Strain along [110] under uniaxial stress needed for a given band gap in Ba2IClF2 (P4mm)

Calculations with PBE, run in FLEUR MaX-R8.1, were used to find the strain along [110] under uniaxial stress that brings the band gap of Ba2IClF2 (P4mm) to 4.477 eV, allowing a deviation of 0.004 eV. Atomic positions and cells were taken from a prior relaxation with PBEsol. Calculations for this entry are available only at -1, -0.5, 0, +0.5 and +1 %.

The opening run is made at 0 % and comes out at 4.458 eV. This is too low, and since a single run does not show which way to go, a second one is made at +0.5 %, giving 4.476 eV. The value is close enough to the target of 4.477 eV, which ends the search after two runs.